Searching crystals that contain sulfur for a target band gap

Calculations with VASP at the CAM-B3LYP level are applied to 12 crystals that contain sulfur, one at a time, to find a crystal whose band gap is 5.2 eV within 0.1 eV.

For each of the candidates, the volume per atom has already been calculated in earlier work, and these values are collected in the table below.

\begin{tabular}{lrr}
\hline
candidate & structure & volume per atom (Å³) \\
\hline
Zn2AlAgS4 & I-42m & 20.760 \\
PbS & zinc blende & 36.677 \\
Hg3PbS4 & P-43m & 28.543 \\
HgS & zinc blende & 26.246 \\
ZnCu2SnSe2S2 & Fmm2 & 21.983 \\
Al2GaAg3S6 & P31m & 18.865 \\
AlCd2AgS4 & I-42m & 23.597 \\
ZnAlCdAgS4 & I-4 & 22.105 \\
AlAgS2 & P3m1 & 18.637 \\
TiZnCu2Se2S2 & Fmm2 & 20.985 \\
LiInS2 & R-3m & 18.723 \\
HgPbS2 & P-4m2 & 31.052 \\
\hline
\end{tabular}

Since earlier results for crystals that contain sulfur show that those with a larger volume per atom mostly have a smaller band gap, the volume per atom of each candidate offered a guide to where its band gap would lie. The first calculation, for HgPbS2, returns 3.7 eV. As the result falls short of the target, the search turns to a crystal with a smaller volume per atom, namely ZnAlCdAgS4 (22.105 Å³), and obtains 5.5 eV. Joining the last two results by a straight line suggests a volume per atom near 23.596 Å³. The nearest remaining candidate is AlCd2AgS4, with 23.597 Å³, for which the result is 5.2 eV. This crystal is therefore the one that was sought, and the search ended there.